**Minimum direct gap as a selection criterion for crystals of space group Pm**

Problem: from 12 crystals of space group Pm, find a crystal with a minimum direct gap of 2.59 eV (tolerance 0.08 eV). The minimum direct gap is computed with LDA in CP2K 2026.2 for one candidate at a time. Before these calculations, the structures had been relaxed with a different method, PBE.

For all candidates the mean atomic mass is known in advance:

| candidate | mean atomic mass (u) |
|---|---|
| Sc2AlGaIn2N6 | 42 |
| Si2GeSn3N8 | 43 |
| ZnCdSn2O4 | 60 |
| ScGa2BP4 | 40 |
| Cd3PbTe2Se2 | 120 |
| AlIn5P6 | 66 |
| Mg2AlGaIn2O8 | 36 |
| Si3Ge3N8 | 30 |
| Ga3InN4 | 48 |
| MgZn2CdO4 | 41 |
| Sc4AlGa3N8 | 33 |
| Sc4Ga3BN8 | 32 |

For crystals of space group Pm, earlier results suggest that a higher mean atomic mass usually comes with a smaller minimum direct gap, so the choice follows that trend.

The calculation for ScGa2BP4, the first candidate, gives a minimum direct gap of 0.82 eV.

A candidate with a lower mean atomic mass should bring the value up. The next one is Si3Ge3N8, whose mean atomic mass is 30 u, and it gives 3.35 eV.

A straight line through the last two results puts the target at a mean atomic mass of about 33 u. Of the remaining candidates, Sc4AlGa3N8 comes nearest (33 u) and gives 2.63 eV.

This matches the target of 2.59 eV within the tolerance. The crystal sought has been found.